I looked for the pressure that brings the lattice parameter b of LuYZrTa (Pmm2) to 5.249 Å, within 0.003 Å, using SevenNet-l3i5 in SevenNet and trying one setting after another. Bear in mind that the calculations can be set up at 0, 2, 4 and 8 GPa and at no other settings.

The first run, at 0 GPa, gave 5.274 Å. The value so far was too high, and since pressure usually shortens the lattice parameters, the next setting had to lie on the side that corrects this. I chose 2 GPa, which gave 5.263 Å. A linear estimate from the last two runs gives roughly 4.5 GPa, and since 4 GPa is the nearest available setting, I ran that and obtained 5.249 Å. Since this lies within the tolerance, the search was complete after three runs.

All of the runs described so far are listed below, from first to last.

```
pressure (GPa)  b (Å)
0               5.274
2               5.263
4               5.249
```